W3MoSe6S2 (Pm), density. Want 8.097 g/cm³, within 0.010 g/cm³. Will scan strain along [010] under uniaxial stress. PET-MAD-S 1.6+D3(BJ) calculations in UPET. We can compute at -1.5, 0, +1.5 and +3 % and at no other settings.

Run 1, at 0 %, gives 8.182 g/cm³.

Value too high at this point. Stretching a crystal usually lowers its density, so we try +3 % next. The run gives 8.012 g/cm³.

By a straight line through the last two points, the target lies at about +1.5 %. The run at +1.5 %, the closest setting available, gives 8.097 g/cm³.

The result is within the tolerance. The search is finished after three runs.